Using VASP with LDA, we calculate the maximum zone-centre phonon frequency without LO shift of 13 crystals that contain tin, one at a time, looking for a value of 641 cm⁻¹ within 30 cm⁻¹.

The table below lists the volume per atom of every candidate, taken from earlier calculations.

| candidate | volume per atom (Å³) |
|---|---|
| InAg6Sn (P4/mmm) | 17.4 |
| MoSnO4 (Cmmm) | 11.6 |
| SnS2 (Fd-3m) | 22.4 |
| MgZnSn2O6 (R3) | 11.1 |
| SnPbBi2O6 (R3) | 15.1 |
| TiSnPb2O6 (P4/mmm) | 12.5 |
| SiGeSnN4 (P2_1/m) | 12.8 |
| Si5GeSn2 (Pm) | 23.2 |
| SnS (rock salt) | 23.1 |
| YSn3 (Cu3Au type) | 24.4 |
| Si2GeSn (Pmm2) | 23.4 |
| SiSn (P3m1) | 26.2 |
| Sn2SeS (P4/mmm) | 24.5 |

Previous work on crystals that contain tin shows that a larger volume per atom mostly comes with a lower maximum zone-centre phonon frequency without LO shift, which gives us a sensible order in which to try the candidates. We start with InAg6Sn. Its maximum zone-centre phonon frequency without LO shift is calculated to be 162 cm⁻¹. The value lies below the target, and the next choice is therefore MgZnSn2O6, with a smaller volume per atom of 11.1 Å³. Its result is 629 cm⁻¹. As this falls within the tolerance, the search ends with this crystal, after two runs in total.